### Finding the right effective hole mass among crystals that contain arsenic

Which of 11 crystals that contain arsenic has an effective hole mass of 0.171 mₑ, to within 0.007 mₑ? To find out, the effective hole mass is calculated for one candidate at a time with GLLB-SC in GPAW 26.7.0. Each structure had first been relaxed with PBEsol, a separate method from that used for the calculations themselves. The band gap of every candidate is known from earlier calculations and is listed here.

\begin{tabular}{lrr}
\hline
candidate & structure & band gap (eV) \\
\hline
AlBAs2 & R3m & 0.90 \\
Al4GaInAs6 & P3m1 & 1.32 \\
Ca2Mg2As2IBr & Pmm2 & 2.82 \\
Ga5AsP4 & Cm & 2.36 \\
Al2Ga2AsP3 & Pm & 2.08 \\
AlInAs2 & R3m & 1.35 \\
BeSiAs2 & I-42d & 1.72 \\
GaAl3As4 & P-4m2 & 2.46 \\
Ga3SbAsP & Imm2 & 0.74 \\
Mg3AsP & P3m1 & 2.38 \\
AlInAsP & Pmm2 & 2.08 \\
\hline
\end{tabular}

The choice is guided by what earlier results show for crystals that contain arsenic: those with a larger band gap mostly also have a larger effective hole mass.

We start with BeSiAs2, which gives 0.240 mₑ.

To bring the value down, the next choice has a smaller band gap: AlInAs2, at 1.35 eV, giving 0.170 mₑ.

This crystal is the one the search set out to find.